Product of resistivity and mean free path among crystals that contain silver

Among 16 crystals that contain silver, which one has a product of resistivity and mean free path of 6.620 ×10⁻¹⁶ Ω m², within 0.400 ×10⁻¹⁶ Ω m²? Calculations with r2SCAN in the unnamed plane-wave code check one candidate at a time. Each candidate has a known volume per atom from earlier calculations. See the table.

| candidate | structure | volume per atom (Å³) |
|---|---|---|
| AgPt2 | I4/mmm | 15.87 |
| Al3Ag | Cmmm | 16.34 |
| AgRh2Ru | P3m1 | 14.54 |
| In3NiAg | P3m1 | 19.84 |
| Al5Ag | P4/mmm | 16.15 |
| Sc2GaAg | P4/mmm | 19.41 |
| Cu2AgRu | P3m1 | 13.59 |
| Ag3Au | Cu3Au type | 17.30 |
| GaInAg2 | P4/mmm | 18.79 |
| Ag3Pd | Cu3Au type | 16.60 |
| Al4Ag | I4/m | 16.37 |
| NiAgRu2 | P4/mmm | 13.65 |
| InAg2Ge | P4/mmm | 19.17 |
| AgMo | P4/nmm | 16.70 |
| SrAgO2 | P4/mmm | 14.81 |
| Cu2AgIr | P3m1 | 13.77 |

Earlier results for crystals that contain silver show that a larger volume per atom mostly goes with a larger product of resistivity and mean free path. We use this to choose.

1. Start with Al4Ag. The result is 7.489 ×10⁻¹⁶ Ω m².
2. That is too high. So a crystal with a smaller volume per atom is next: Al5Ag, with 16.15 Å³. It gives 7.128 ×10⁻¹⁶ Ω m².
3. This is too high, so we need a smaller volume per atom. AgPt2 has 15.87 Å³. Its result is 7.056 ×10⁻¹⁶ Ω m².
4. The value is too high. A smaller volume per atom should help, so we try AgRh2Ru (14.54 Å³). It gives 6.527 ×10⁻¹⁶ Ω m².

This crystal matches the target. The search ends.